We looked for the pressure that brings the lattice parameter a of SnGeSiC (Pmm2) to 3.09 Å, with a tolerance of 0.01 Å, using PBEsol in Quantum ESPRESSO. The runs were limited to 0, 5, 10 and 20 GPa, so no other settings were available to us.

The run at 0 GPa comes out at 3.14 Å.

Our current value is too high. From physics we expect that pressure usually shortens the lattice parameters. Following that, we chose 5 GPa, and it gave 3.10 Å. This meets the target of 3.09 Å within the tolerance, which ends the search.